Finding the thickness of a film with (101) faces that gives RuSn2 (I4/mcm) the wanted mean nearest-neighbour distance

Let's find, for RuSn2 (I4/mcm), the thickness of a film with (101) faces at which the mean nearest-neighbour distance is 2.70 Å, allowing 0.01 Å either way. The calculations are done with PET-OMat-S in UPET. The runs available to us cover 4.2, 6.4, 8.5 and 10.6 Å, and nothing in between.

First we try 4.2 Å, which gives 2.68 Å. Look at where we started: an end of the range, and the value was already too low. Only one direction is left, so we go to 8.5 Å, which gives 2.72 Å. So the target lies between the results at 4.2 Å and 8.5 Å, and we try 6.4 Å, in between. That gives 2.70 Å. That is within the tolerance, so we stop.